## A crystal with a chosen Debye temperature among crystals that contain zirconium

We search 12 crystals that contain zirconium for a Debye temperature of 503.2 K, within 10.0 K, calculating one candidate at a time with PET-OMAD-S in UPET 0.3.1. The mean atomic mass of each candidate is already known and listed below.

```
candidate      structure  mean atomic mass (u)
ZrIrSb      half-Heusler                135.07
Zr3Ta2C5            R-3m                 69.56
ZrNbN2             P-3m1                 53.04
Zr2VC3             P-3m1                 44.90
ZrNb3Al2C2          P3m1                 55.99
Zr3HfCN3           Pm-3m                 63.27
ZrMoSi              Pnma                 71.75
ZrHf3N4             C2/c                 85.34
Zr3Nb3CN5             Cm                 52.87
Zr4AlCd            P-6m2                 84.05
ZrHg3         Cu3Au type                173.25
ZrNb3CN3            Amm2                 53.00
```

Earlier results for crystals that contain zirconium show that those with a higher mean atomic mass mostly have a lower Debye temperature. This guides the choice among the candidates. The first candidate is Zr2VC3, with a Debye temperature of 745.2 K. Too high. The next candidate should have a higher mean atomic mass, so we take ZrHf3N4 (85.34 u). Its result is 509.5 K. That settles the search: this crystal is the one wanted.